Using VASP and PBE, we look for the pressure at which the calculated mean nearest-neighbour distance of InP (wurtzite) equals 2.558 Å, allowing a deviation of 0.001 Å. For this task, the runs have been set up at 0, 0.5, 1 and 1.5 GPa and at no other settings.

We begin with a run at 0 GPa, which gives 2.578 Å. Our current result is too high, and we know that pressure usually brings the atoms closer together. This tells us which side of the range to search, and the next run, with 1 GPa, gives 2.564 Å. A linear estimate from the last two runs puts the target at roughly 1.43 GPa. The nearest setting available is 1.5 GPa, which gives 2.558 Å. Since the value now falls within the tolerance, no further runs are needed, and the search finishes after three runs.

Taken together, the calculations above make up the following list of runs, given in chronological order.

```
pressure (GPa)  mean nearest-neighbour distance (Å)
0                                             2.578
1                                             2.564
1.5                                           2.558
```